Determination of the pressure at which TiBiO3 (cubic perovskite) attains a target volume per atom

It was to be determined at which pressure the volume per atom of TiBiO3 (cubic perovskite) comes to 11.822 Å³ within 0.020 Å³. Calculations were performed with VASP at the PBEsol level. Only the settings 0, 2, 4 and 6 GPa can be used for the runs.

A first calculation was made at 0 GPa, yielding 12.064 Å³. So far the result is too high. It is known that pressure lowers the volume per atom. Accordingly, 4 GPa is chosen as the next setting, and 11.827 Å³ is obtained. This lies within the tolerance, and the search is ended.